Among 12 crystals of space group Pmn2_1, which one has a band gap of 1.0 eV, to within 0.2 eV? Candidates are calculated one after the other with PBEsol in the unnamed code.

Each candidate is listed below together with its mean atomic mass, which is already known.

```json
[
  {"candidate": "ScTaO4", "mean atomic mass (u)": 48},
  {"candidate": "Ag3PS4", "mean atomic mass (u)": 60},
  {"candidate": "TiZnCu2S4", "mean atomic mass (u)": 46},
  {"candidate": "B2PN", "mean atomic mass (u)": 17},
  {"candidate": "Ca2Cl3F", "mean atomic mass (u)": 34},
  {"candidate": "HfGeO4", "mean atomic mass (u)": 53},
  {"candidate": "PdPtSi2", "mean atomic mass (u)": 89},
  {"candidate": "In2SbCl", "mean atomic mass (u)": 97},
  {"candidate": "FePI", "mean atomic mass (u)": 71},
  {"candidate": "TaNbO5", "mean atomic mass (u)": 51},
  {"candidate": "Cu2BiSbS4", "mean atomic mass (u)": 73},
  {"candidate": "TaIrO4", "mean atomic mass (u)": 73}
]
```

The selection of candidates is guided by earlier results for crystals of space group Pmn2_1, in which a higher mean atomic mass mostly goes with a smaller band gap.

In2SbCl is taken as the first candidate. The calculated band gap is 0.2 eV.

Being below the target, this result points to a crystal with a lower mean atomic mass. PdPtSi2, whose mean atomic mass is 89 u, gives 0.0 eV.

For PdPtSi2, the value departs from the target rather than approaching it. This indicates that other factors besides the mean atomic mass play a role. The search goes on. As the result is too low, a candidate with a lower mean atomic mass is taken next. For Cu2BiSbS4 (73 u), the calculation gives 0.5 eV.

The straight line through the two latest results reaches the target at a mean atomic mass near 57 u. Ag3PS4, whose mean atomic mass of 60 u is the closest among those left, gives 1.0 eV.

The value agrees with the target of 1.0 eV within the tolerance, so this crystal is the one being looked for.